We look for the strain along [001] under uniaxial stress that brings the volume per atom of TaFePb2O6 (Pmm2) to 12.70 Å³, within 0.01 Å³, using PBEsol calculations in VASP. Each candidate setting must come from this list: -1, 0, +1 and +2 %.

Starting at 0 %, we get 12.60 Å³. So far the result is too low, and physics points the way: stretching a crystal usually gives it more volume. The search therefore tries +1 % and obtains 12.70 Å³. The value falls inside the tolerance around the target, which ends the search after two runs.